## Finding a chosen net spin moment per atom among crystals of space group P-6m2

The target is a net spin moment per atom of 0.97 μB, within 0.04 μB. There are 9 crystals of space group P-6m2 to choose from. Candidates are calculated one by one, using LDA (VWN) in FLEUR. The structures came from an earlier relaxation. That relaxation used PBE.

The density of states near the Fermi level of every candidate is known from earlier calculations. Here they are.

```
candidate,DOS within 0.2 eV of the Fermi level (states/eV per atom)
CoNiPd,1.4
AlCo4Si,1.4
Ni5Pd,2.1
Fe5Pd,1.5
Fe2TeSe,1.7
Co2NiCu,1.0
NiCuPt2,1.4
Co5Pd,0.9
NiCuIr2,1.7
```

Earlier results for crystals of space group P-6m2 show a trend. Those with a higher density of states near the Fermi level mostly have a smaller net spin moment per atom. This guides the choice.

1. First comes NiCuPt2. Its result is 0.26 μB.
2. The value falls short. So the search moves to a lower density of states near the Fermi level. Next is Co5Pd, with 0.9 states/eV per atom. It yields 1.42 μB.
3. A linear estimate from the last two results gives a density of states near the Fermi level of about 1.1 states/eV per atom. Co2NiCu is nearest among those left. Its density of states near the Fermi level is 1.0 states/eV per atom, and it gives 0.99 μB.

The search ends here. This crystal is the one sought.